Screening of crystals of space group R3m for a given minimum direct gap

Objective: a minimum direct gap of 1.9 eV ± 0.1 eV among 13 crystals of space group R3m. Method: r2SCAN in VASP 6.6.1, one candidate per run. All structures were first relaxed with PBEsol and then used as input. For guidance, the mean atomic mass of each candidate is known and tabulated here.

| candidate | mean atomic mass (u) |
|---|---|
| Al2In5As5P2 | 76.0 |
| Al2GaIn2As5 | 72.8 |
| ZnCdSe2 | 83.9 |
| ZrTiGe2O6 | 38.0 |
| Ge5Te4Se | 95.3 |
| MgZnTe2 | 86.2 |
| Zn3AlGaO6 | 35.3 |
| Cd2PI | 95.7 |
| Ge4SnTe4S | 95.2 |
| AlGa3Sb4 | 90.4 |
| SnPbTeSe | 133.1 |
| GeSnTeS | 87.8 |
| GaInN2 | 53.1 |

Among crystals of space group R3m, a higher mean atomic mass has mostly gone with a smaller minimum direct gap in earlier results, and the search uses this to choose the next candidate.

The search begins with Al2GaIn2As5, for which the result is 0.7 eV.

Since the result is below target, Zn3AlGaO6 is chosen for its lower mean atomic mass of 35.3 u. It gives 1.9 eV.

That matches the target of 1.9 eV, so this crystal is the one sought. The search is complete after two runs.